The target was a minimum direct gap of 6.9 eV, within 0.3 eV, and the candidates were 9 crystals of two elements. I calculated them one at a time with rSCAN in VASP 6.6.1. Before these runs, the structures had already been relaxed with PBEsol.

I already had the mean atomic mass for all candidates:

```
candidate    structure  mean atomic mass (u)
Si7Sn               Cm                    39
BN         zinc blende                    12
LaCl3           P6_3/m                    61
Rb3Sb         P6_3/mmc                    95
PtAs2             Pa-3                   115
SiGe               R3m                    50
MgO               R-3m                    20
YCl3            P6_3/m                    49
SnO2          I4_1/amd                    50
```

Earlier results for crystals of two elements showed that those with a higher mean atomic mass mostly had a smaller minimum direct gap, so I used that to guide the choice.

1. The search began with SnO2, for which I got 2.5 eV.
2. The result fell short, so the next pick was BN, which has a lower mean atomic mass (12 u). That gave 9.5 eV.
3. A straight line through the last two results put the target at a mean atomic mass of about 26 u. Of the crystals left, MgO came nearest (20 u), and it gave 4.9 eV.

After three runs, I stopped the search with nothing found. The target was 6.9 eV. The results and the search rule put the wanted mean atomic mass between 12 u and 20 u, and no candidate left untried had a mean atomic mass there. The nearest we got was MgO, with 4.9 eV.